Searching crystals of space group P6_3/mmc for a wanted value of mean nearest-neighbour distance

The target was a mean nearest-neighbour distance of 1.9271 Å, with a tolerance of 0.0300 Å, and the candidates were 10 crystals of space group P6_3/mmc. Each run used PW91 in VASP 6.6.1 and covered a single candidate. We already had the mean atomic mass for all candidates, as shown in the table.

```
candidate	mean atomic mass (u)
Nb2InC	78.2
Ti2InC	55.6
C	12.0
Nb2Al	70.9
Ta2InC	122.2
V2InC	57.2
Ge	72.6
Si	28.1
ZrPt3	169.1
ZrNi3	66.8
```

The choice was guided by earlier results for crystals of space group P6_3/mmc: among them, a higher mean atomic mass mostly came with a larger mean nearest-neighbour distance. A first run was made for Nb2InC, giving 2.4091 Å. The last value exceeded the target, so Si, with its lower mean atomic mass of 28.1 u, was calculated next, giving 2.3631 Å. Being too high, the result led to the choice of C, a crystal with a lower mean atomic mass of 12.0 u, which yielded 1.5425 Å. The search was closed after three runs. Based on what had been computed and on the rule that steered the choice of candidates, a mean atomic mass between 12.0 u and 28.1 u was expected for the wanted crystal. No untried candidate fell between those bounds. The result nearest to the goal was 1.5425 Å, obtained for C.